## A crystal with a target ionisation energy from a set of films with (001) faces that contain iodine

The aim is to find which of 11 films with (001) faces that contain iodine has an ionisation energy of 6.118 eV, within 0.030 eV. The ionisation energy is calculated with PBE in GPAW, one candidate at a time. Earlier calculations provide the mean nearest-neighbour distances below for the candidates.

```json
[
  {"candidate": "Rb2KI3(001)", "crystal structure": "–", "film": "11 Å, Rb at the surface", "mean nearest-neighbour distance (Å)": 3.5937},
  {"candidate": "NaI(001)", "crystal structure": "rock salt", "film": "12.8 Å", "mean nearest-neighbour distance (Å)": 3.2089},
  {"candidate": "Cs2KI3(001)", "crystal structure": "–", "film": "11 Å, Cs at the surface", "mean nearest-neighbour distance (Å)": 3.5976},
  {"candidate": "KI(001)", "crystal structure": "–", "film": "8 Å, K at the surface", "mean nearest-neighbour distance (Å)": 3.4625},
  {"candidate": "RbI(001)", "crystal structure": "–", "film": "8 Å, Rb at the surface", "mean nearest-neighbour distance (Å)": 3.6621},
  {"candidate": "BaI2(001)", "crystal structure": "Pnma", "film": "16.3 Å", "mean nearest-neighbour distance (Å)": 3.4899},
  {"candidate": "KNa2I3(001)", "crystal structure": "–", "film": "11 Å, Na at the surface", "mean nearest-neighbour distance (Å)": 3.3250},
  {"candidate": "TlI(001)", "crystal structure": "–", "film": "8 Å, Tl at the surface", "mean nearest-neighbour distance (Å)": 3.2190},
  {"candidate": "CsI3(001)", "crystal structure": "Pnma", "film": "10.5 Å", "mean nearest-neighbour distance (Å)": 3.1949},
  {"candidate": "SrI2(001)", "crystal structure": "Pnma", "film": "4.3 Å", "mean nearest-neighbour distance (Å)": 3.1925},
  {"candidate": "CsI(001)", "crystal structure": "–", "film": "8 Å, Cs at the surface", "mean nearest-neighbour distance (Å)": 3.8227}
]
```

In films with (001) faces that contain iodine, earlier results link a larger mean nearest-neighbour distance mostly to a lower ionisation energy. This trend guides which candidate comes next.

We start with RbI(001), which gives 5.617 eV.

Too low, so we move to a smaller mean nearest-neighbour distance: KNa2I3(001), with 3.3250 Å, gives 6.114 eV.

This is within tolerance of the target, 6.118 eV, so this crystal is the one sought. The search took two runs.